Which of 12 crystals of space group P3m1 that contain nitrogen has a c-axis phonon-limited electron mobility at 300 K of 375.5 cm²/(V s), within 50.0 cm²/(V s)? We calculate the c-axis phonon-limited electron mobility at 300 K one candidate at a time with PBEsol in Quantum ESPRESSO. For the mobility, the bands were fitted to HSE06 in VASP, and the electron–phonon couplings come from a GGA in Quantum ESPRESSO.

The following table gives the effective electron mass of the candidates, taken from earlier calculations.

```
candidate  electron mass (mₑ)
Al2InN3                 0.196
YAlN2                   0.248
YScGaN3                 0.350
ZnSiN2                  0.237
ScAl2N3                 1.040
Sc2AlN3                 1.498
GaBPN                   0.236
YInN2                   0.117
Al2GaN3                 0.280
ScAlGaN3                0.460
AlBPN                   0.419
Ga2InN3                 0.073
```

The choice of candidates follows earlier results for crystals of space group P3m1 that contain nitrogen, in which those with a larger effective electron mass mostly show a lower c-axis phonon-limited electron mobility at 300 K.

We begin with YScGaN3 and obtain a c-axis phonon-limited electron mobility at 300 K of 304.8 cm²/(V s). We need a higher result, so we take YAlN2, with a smaller effective electron mass of 0.248 mₑ. The calculation gives 271.3 cm²/(V s). For YAlN2, the value goes the wrong way, which shows that the effective electron mass is not all that counts. We need a higher result, so we take GaBPN, with a smaller effective electron mass of 0.236 mₑ. The calculation gives 1283.3 cm²/(V s). Too high, so we pick ZnSiN2, with a larger effective electron mass of 0.237 mₑ, and get 401.0 cm²/(V s). This crystal meets the target of 375.5 cm²/(V s), so the search ends after four runs.